# Matching a target maximum zone-centre phonon frequency without LO shift within crystals of space group Cmmm

The task is to find, among 12 crystals of space group Cmmm, one with a maximum zone-centre phonon frequency without LO shift of 608.7 cm⁻¹ ± 20.0 cm⁻¹. The candidates are calculated one after another with PET-OMat-S in UPET. The mean nearest-neighbour distance of each candidate is known from earlier calculations and is listed below.

```
candidate   mean nearest-neighbour distance (Å)
CsRbFe4As4                                2.599
NbW                                       2.802
ZrHfTi2N2                                 2.147
TiNbRu2O8                                 1.991
Hf3MoN4                                   2.227
Nb2Cr3WN6                                 2.101
ZrHf2WN4                                  2.237
Ti2AlCo4Ag                                2.512
Al6CoPt5                                  2.581
TiGeO4                                    1.930
LaEuAl8                                   2.756
TiTa3Ru4                                  2.689
```

For crystals of space group Cmmm, earlier results suggest that a larger mean nearest-neighbour distance usually comes with a lower maximum zone-centre phonon frequency without LO shift, so the choice follows that trend. First, TiGeO4 is calculated, with a maximum zone-centre phonon frequency without LO shift of 771.6 cm⁻¹. The result is above the target. The next candidate should have a larger mean nearest-neighbour distance, and Hf3MoN4 (mean nearest-neighbour distance 2.227 Å) gives 543.9 cm⁻¹. The last two points, taken on a straight line, give about 2.142 Å as the mean nearest-neighbour distance for the target. The nearest remaining crystal is ZrHfTi2N2, at 2.147 Å, and it yields 564.6 cm⁻¹. Linear estimate from the last two results: the target should lie at a mean nearest-neighbour distance near 1.977 Å. The closest remaining candidate is TiNbRu2O8, with 1.991 Å. Its result is 703.7 cm⁻¹. A straight line through the last two results puts the target at a mean nearest-neighbour distance of about 2.098 Å. Of the remaining candidates, Nb2Cr3WN6 comes nearest (2.101 Å) and gives 601.8 cm⁻¹. Since this value is within the tolerance of the target, the crystal is the one sought, found after five runs.